Which biaxial strain in the (0001) plane gives Al2SbAs (R3m) a band gap of 0.97 eV, within 0.01 eV? To find out, we calculate the band gap with r2SCAN in VASP at several settings. The choice is restricted to -1.5, -0.75, 0, +0.75 and +1.5 %, since these are the only settings at which a run can be made.

Our first calculation is made at 0 %. It gives 0.89 eV. This is too low, and a single run does not tell us which way to go. A second run at +1.5 % gives 0.79 eV. Drawing a straight line through the last two results, we expect the target at roughly -1.20 %. We run at -1.5 %, the closest available setting, and obtain 0.97 eV. This is within the tolerance, and the search ends here after three runs.